# Adjustment of thickness of a film with (0001) faces to obtain a prescribed mean nearest-neighbour distance for SiO2 (P3_221)

It is to be determined at which thickness of a film with (0001) faces the mean nearest-neighbour distance of SiO2 (P3_221) reaches 1.5917 Å, within 0.0010 Å. This is answered by calculations with SevenNet-l3i5 in SevenNet. Runs are restricted to the settings 5.5, 7.3, 9.1 and 10.9 Å.

Starting at 9.1 Å, the first result is 1.5985 Å. The result is too high, and one run does not show which way the setting should be changed. A second run is therefore made at 7.3 Å, giving 1.5919 Å. With this result inside the tolerance, the search is complete after two runs.